### Crystals of space group P4mm with a prescribed Fermi velocity

Task: find, among 12 crystals of space group P4mm, a crystal whose Fermi velocity is 2.795 ×10⁵ m/s (tolerance 0.200 ×10⁵ m/s). Method: PBE, program: VASP, one candidate per run. Earlier calculations give the volume per atom for each candidate, as listed below.

| candidate | volume per atom (Å³) |
|---|---|
| TiFeCoCu | 12.6 |
| Hf2ZnPt | 18.3 |
| AlInCoCu | 14.4 |
| NiCu2Ag | 13.1 |
| Mn2FeCo | 11.4 |
| CoNiSiGe | 12.1 |
| MnCo2Pd | 12.7 |
| Al2CuPt | 14.6 |
| Co2CuPd | 12.4 |
| MnCdNiAg | 16.1 |
| HfAlCu2 | 15.2 |
| TiAlRhIr | 14.5 |

For crystals of space group P4mm, earlier results indicate that the Fermi velocity is mostly higher where the volume per atom is larger. The choice of candidates follows this trend.

1. For NiCu2Ag, the first candidate, the calculated Fermi velocity is 4.669 ×10⁵ m/s.
2. Too high. Next is a crystal with a smaller volume per atom, namely CoNiSiGe (12.1 Å³), which gives 3.592 ×10⁵ m/s.
3. From the last two results, a straight line places the target near a volume per atom of 11.4 Å³. Nearest among those left: Mn2FeCo (11.4 Å³). Result: 1.898 ×10⁵ m/s.

The search ends without a match. From the results so far and the rule that guided the search, the wanted crystal should have a volume per atom between 11.4 Å³ and 12.1 Å³, but none of the untried candidates falls in that interval. The closest result was that of CoNiSiGe, at 3.592 ×10⁵ m/s.